Question: at which strain along [11-20] under uniaxial stress does the density of AlInP2 (R3m) reach 3.772 g/cm³, within 0.004 g/cm³? I answer it with LDA calculations in the unnamed plane-wave code. My calculations are restricted to -2.4, -1.2, 0, +1.2 and +2.4 %, so the answer has to come from those runs.

The first setting I try is 0 %. Result: 3.791 g/cm³. Stretching a crystal usually lowers its density. With the current value too high, that points me to +2.4 %, and the run there gives 3.752 g/cm³.

The linear estimate from the last two runs is about +1.2 %. Nearest setting available: +1.2 %. Result: 3.771 g/cm³. The result matches the target of 3.772 g/cm³ closely enough, so I end the search.